Determination of the biaxial strain in the (0001) plane at which Ga2In2Se3S (P3m1) attains a target density

The aim was to find the biaxial strain in the (0001) plane for which the density of Ga2In2Se3S (P3m1) equals 4.82 g/cm³ to within 0.01 g/cm³. To this end, MACE-MPA-0+D3(BJ) calculations were run with MACE. The accessible settings are restricted to -2, -1, 0, +1 and +2 %, and no runs are possible at any other value.

The search was started at 0 %. The result was 4.96 g/cm³.

A value that is too high has been obtained up to this point. Since stretching a crystal usually lowers its density, the setting +2 % is selected next, and the result is 4.82 g/cm³. The tolerance is met, and the search is concluded with two runs in total.